This section searches 11 crystals of four elements for one whose formation energy is −0.5213 eV/atom, within 0.1000 eV/atom. Each candidate is calculated separately with optB88-vdW in SIESTA. The mean nearest-neighbour distance of each candidate, known from earlier calculations, is listed in the following table.

```
candidate           mean nearest-neighbour distance (Å)
HfTa2WO8 (P-1)                                   2.0331
In2NiSnO6 (P-6m2)                                2.0392
GeBiSbSe4 (Cm)                                   2.8236
YScAl2O6 (P-3m1)                                 1.9427
Pt3IrSi3Ge (Pm)                                  2.4439
Ge2BiSb3Se8 (C222)                               2.8575
ScSbTe2Se (R3m)                                  2.8998
Zn2Ni2SbAs (P4mm)                                2.5872
Zr2TiSiO8 (C2/m)                                 1.9048
GaInAsP (Pmn2_1)                                 2.4750
BaSrTi2O6 (Fm-3m)                                2.1525
```

The choice was guided by a trend found in earlier results for crystals of four elements: where the mean nearest-neighbour distance is larger, the formation energy is mostly higher as well. The search begins with YScAl2O6, which gives −3.5887 eV/atom. This result is too low, so a crystal with a larger mean nearest-neighbour distance is taken next: GeBiSbSe4, with 2.8236 Å. It gives −0.3389 eV/atom. To lower the result, a candidate with a smaller mean nearest-neighbour distance is selected: Zn2Ni2SbAs (2.5872 Å), giving −0.0442 eV/atom. Zn2Ni2SbAs does not follow the rule of thumb, as its result lies further from the target. Factors other than the mean nearest-neighbour distance thus contribute. The search proceeds. Since the result is too high, GaInAsP is chosen next for its smaller mean nearest-neighbour distance of 2.4750 Å. Its calculated value is −0.2919 eV/atom. A straight line through the last two results puts the target at a mean nearest-neighbour distance of about 2.3711 Å. Of the remaining candidates, Pt3IrSi3Ge comes nearest, with 2.4439 Å, and gives −0.5310 eV/atom. Its value lies within the tolerance, and it is thus the crystal sought.